Using PBEsol in GPAW, I looked for the pressure that brings the density of Cu3SbP (P-6m2) to 6.6 g/cm³, to within 0.1 g/cm³. Keep in mind that we can run it at 0, 5, 10 and 15 GPa, and at no other setting.

Starting at 15 GPa, the result was 7.0 g/cm³. The value so far is too high. Since pressure raises the density, the next setting belongs on the side that corrects this, so I tried 10 GPa, which gives 6.8 g/cm³. Drawing a straight line through the last two results puts the target at roughly 5.0 GPa. The closest setting I could use was 5 GPa, and it gave 6.5 g/cm³. This result is close enough to 6.6 g/cm³, so no further runs are needed. The search took three runs in total.